# Dependence of the strain normal to the plane of Mg3BN3 (P4/mmm) on biaxial strain in the (001) plane

For Mg3BN3 (P4/mmm), the biaxial strain in the (001) plane is sought at which the strain normal to the plane comes to −0.8 %, with a tolerance of 0.1 %. The runs are PBEsol calculations performed in Quantum ESPRESSO. The set of settings at which runs are possible is limited to -2, -1, +1 and +2 %.

At −1 %, the first calculation yields 0.4 %. The current value is too high. It is known that a crystal that is stretched in a plane usually gets thinner across it. The search therefore moves to +1 %, which yields −0.4 %. From a linear estimate based on the last two runs, the target lies at about +2.0 %. The next run is therefore made at +2 %, the nearest available setting, and gives −0.8 %. This value meets the target of −0.8 % within the tolerance, and no further run is needed.

All runs discussed in this section are summarised in the table below, in the order of execution.

| strain (%) | normal strain (%) |
|---|---|
| −1 | 0.4 |
| 1 | −0.4 |
| 2 | −0.8 |